# Searching crystals that contain oxygen for a chosen minimum direct gap

The task is to find a crystal with a minimum direct gap of 2.560 eV, within 0.200 eV. There are 10 crystals that contain oxygen to choose from. We calculate them one by one with WC in ABINIT 10.8.3. The crystal structures were relaxed beforehand with LDA.

The known values of the mean atomic mass are these:

| candidate | mean atomic mass (u) |
|---|---|
| SiO2 (rutile) | 20.03 |
| ZrO2 (fluorite) | 41.07 |
| ZrO2 (I4_1/amd) | 41.07 |
| SnO2 (rutile) | 50.24 |
| SiO2 (P3_121) | 20.03 |
| BaZrO3 (cubic perovskite) | 55.31 |
| BaSnO3 (cubic perovskite) | 60.81 |
| HfTiO4 (I-4m2) | 48.39 |
| ZrO2 (rutile) | 41.07 |
| HfO2 (rutile) | 70.16 |

Earlier results for crystals that contain oxygen show a pattern. Those with a higher mean atomic mass mostly have a smaller minimum direct gap. We use this to choose the next candidate.

We start with SiO2 (rutile). The result is 5.589 eV. The result is too high. A crystal with a higher mean atomic mass should help. We choose SnO2, at 50.24 u, and get 1.121 eV. The result is too low. A crystal with a lower mean atomic mass should help. We choose ZrO2 (fluorite), at 41.07 u, and get 3.827 eV. A linear estimate through the two most recent results gives a mean atomic mass of about 45.36 u. Of the candidates still available, HfTiO4 lies nearest at 48.39 u, and its result is 2.614 eV. This crystal meets the target of 2.560 eV. The search ends after four runs.